# Searching bismuth-doped crystals for a target change in volume per atom

PBEsol calculations in GPAW are run on 12 bismuth-doped crystals, one at a time, until one shows a change in volume per atom of 2.53 % within 0.10 %. Known distances to the site's neighbours from earlier calculations, one per candidate:

\begin{tabular}{lrrr}
\hline
candidate & crystal structure & defect & mean distance to neighbours (Å) \\
\hline
SiGe3O8 & Cmmm & Bi-doped, cell of 24 atoms & 2.129 \\
Si & diamond & Bi-doped, cell of 54 atoms & 2.617 \\
AlGa2As3 & Imm2 & Bi-doped, +0.75\% biaxial strain in the (001) plane, cell of 30 atoms & 2.657 \\
Si3Ge3Sn2 & P3m1 & Bi-doped, cell of 32 atoms & 2.684 \\
Ge4TeSe3 & R3m & Bi-doped, cell of 32 atoms & 2.868 \\
CdPb3Se4 & R-3m & Bi-doped, cell of 32 atoms & 2.970 \\
SnPbTeS & R3m & Bi-doped, cell of 28 atoms & 3.007 \\
Si4Ge3Sn & P3m1 & Bi-doped, cell of 32 atoms & 2.689 \\
ZnCuAgSnTe4 & I-4 & Bi-doped, cell of 32 atoms & 2.966 \\
SiGe2 & I-4m2 & Bi-doped, cell of 30 atoms & 2.704 \\
MnGeO3 & R-3 & Bi-doped, cell of 40 atoms & 2.290 \\
Si2GeSn & R3m & Bi-doped, cell of 28 atoms & 2.682 \\
\hline
\end{tabular}

In earlier results on bismuth-doped crystals, the change in volume per atom was mostly smaller for those with a larger distance to the site's neighbours. This trend guides the choice.

The first candidate is Bi-doped Si4Ge3Sn, with a change in volume per atom of 0.92 %. The value is too low. Moving to a smaller distance to the site's neighbours, we take Bi-doped Si, whose distance to the site's neighbours is 2.617 Å, and obtain 1.18 %. A linear estimate from the last two results places the target near a distance to the site's neighbours of 2.243 Å. The closest candidate left is Bi-doped MnGeO3, at 2.290 Å, which yields 2.55 %. This is the crystal the search was looking for. It took three runs.